A target ionisation energy among films with (10-10) faces

Which of 14 films with (10-10) faces has an ionisation energy of 4.998 eV, within 0.050 eV? We calculate the ionisation energy for one candidate at a time, with r2SCAN in the unnamed code. The table below shows the band gap for each candidate, taken from earlier calculations.

<table>
<tr><th>candidate</th><th>crystal structure</th><th>film</th><th>band gap (eV)</th></tr>
<tr><td>ZnO(10-10)</td><td>wurtzite</td><td>8.5 Å</td><td>1.40</td></tr>
<tr><td>Li2HCl(10-10)</td><td>R-3m</td><td>6.7 Å</td><td>3.73</td></tr>
<tr><td>AlCuO2(10-10)</td><td>P6_3/mmc</td><td>7.4 Å</td><td>1.67</td></tr>
<tr><td>ZnHgS2(10-10)</td><td>P6_3mc</td><td>10.2 Å</td><td>1.04</td></tr>
<tr><td>AlAgO2(10-10)</td><td>P6_3/mmc</td><td>5.0 Å</td><td>1.57</td></tr>
<tr><td>GeSn(10-10)</td><td>P-3m1</td><td>3.7 Å, H-capped</td><td>0.59</td></tr>
<tr><td>Ge3Sn(10-10)</td><td>P-3m1</td><td>7.2 Å, H-capped</td><td>0.84</td></tr>
<tr><td>AlInO3(10-10)</td><td>P6_3/mmc</td><td>8.5 Å</td><td>1.97</td></tr>
<tr><td>ThNa2F6(10-10)</td><td>P-62m</td><td>15.6 Å</td><td>7.17</td></tr>
<tr><td>MgZnO2(10-10)</td><td>R-3m</td><td>4.3 Å</td><td>1.23</td></tr>
<tr><td>AlInCu2O4(10-10)</td><td>P-3m1</td><td>13.3 Å</td><td>0.63</td></tr>
<tr><td>In6SbAs2P3(10-10)</td><td>P31m</td><td>19.5 Å</td><td>0.85</td></tr>
<tr><td>Ge(10-10)</td><td>P6_3/mmc</td><td>3.5 Å, H-capped</td><td>1.90</td></tr>
<tr><td>Al3GaIn2N6(10-10)</td><td>–</td><td>9 Å, In at the surface</td><td>1.46</td></tr>
</table>

For films with (10-10) faces, earlier results link the two properties: when the band gap is larger, the ionisation energy is mostly higher. We choose candidates with this in mind. First we calculate Ge3Sn(10-10). We get 4.537 eV. Too low. AlCuO2(10-10) has a larger band gap, 1.67 eV. Its result is 4.766 eV. The last two results give a linear estimate: a band gap of about 2.51 eV. We take AlInO3(10-10), at 1.97 eV, as the nearest remaining candidate. It gives 5.898 eV. This is too high. So we pick a crystal with a smaller band gap: Ge(10-10), with 1.90 eV. It gives 4.988 eV. Ge(10-10) gives 4.988 eV, which meets the target of 4.998 eV. We stop after four runs.